### The ionisation energy of films with (100) faces: a search for a target value

Our question: which of 13 films with (100) faces has an ionisation energy of 6.635 eV, within 0.100 eV? We calculate the ionisation energy for one candidate at a time, with PBEsol in VASP.

From earlier calculations, we have the following values of band gap.

```
candidate,crystal structure,film,band gap (eV)
CsSrBr3(100),Pnma,16.8 Å,4.12
Al5SbAs4(100),I-4m2,8.2 Å,0.68
Sr2HfTiO6(100),I4/m,8.4 Å,2.98
ZnNiAs2Te2(100),Pmn2_1,4.3 Å,0.58
YPO4(100),–,"10 Å, O at the surface",4.99
Mg2Zn3Te5(100),Imm2,4.4 Å,2.56
HfO2(100),P4_2/nmc,5.3 Å,2.51
HfGeO4(100),Cmmm,9.8 Å,0.74
TaCrO4(100),Pmn2_1,6.1 Å,0.38
MgZn3O4(100),–,"11 Å, Mg at the surface",1.35
ScGaO3(100),C2/m,18.8 Å,3.49
CuSbS2(100),Pnma,12.0 Å,0.26
BiVO4(100),P4/nbm,8.4 Å,1.35
```

Among films with (100) faces, a larger band gap mostly goes with a higher ionisation energy. This guides our choice.

Candidate one is YPO4(100), with a result of 7.313 eV. Above the target, so the next candidate should have a smaller band gap. ScGaO3(100), at 3.49 eV, gives 6.483 eV. A linear estimate from the last two results points to a band gap near 3.76 eV. The closest remaining candidate is CsSrBr3(100), with 4.12 eV. Its result is 6.643 eV. So this is the crystal that matches the target of 6.635 eV. The search ends.